At which strain along [001] under uniaxial stress does Mo (bcc) attain a uniaxial stress of -6.0 GPa, within 1.0 GPa? The question was addressed by a series of r2SCAN calculations in VASP. Only the settings -2.4, -1.2, +1.2 and +2.4 % can be used for the runs.

An initial calculation at -2.4 % resulted in -10.9 GPa.

As the result is too low and more stretching needs more tensile stress, the search was moved accordingly. With +1.2 %, 5.0 GPa was obtained.

A linear estimate from the last two results places the target near -1.3 %. The closest available setting is -1.2 %, which gave -5.4 GPa.

With this result inside the tolerance, the search was concluded after three runs.